Which of the crystals of space group R3m meets a target band gap

Which of 10 crystals of space group R3m has a band gap of 2.9 eV, within 0.1 eV? The band gap is calculated with r2SCAN+rVV10 in VASP, one candidate at a time.

Earlier calculations give the formation energy of each candidate:

| candidate | formation energy (eV/atom) |
|---|---|
| NbS2 | -1.277 |
| W4TeS7 | -0.849 |
| Si5GeC4 | -0.053 |
| AlGaPN | -0.533 |
| MgPbS2 | -1.025 |
| Si2GeN4 | -0.872 |
| ScBN2 | -0.867 |
| Mg3CdSeS3 | -1.413 |
| SnPbTe3 | -0.251 |
| Ga2CS | -0.193 |

Among crystals of space group R3m, earlier results link a higher formation energy to a smaller band gap in most cases. The search uses this.

1. The first run, on SnPbTe3, yields 0.0 eV.
2. This is too low, so the next candidate has a lower formation energy: NbS2, at -1.277 eV/atom. It gives 0.0 eV.
3. The value falls short of the target, which points to a lower formation energy. Mg3CdSeS3, with -1.413 eV/atom, gives 2.9 eV.

This is the crystal the search was looking for.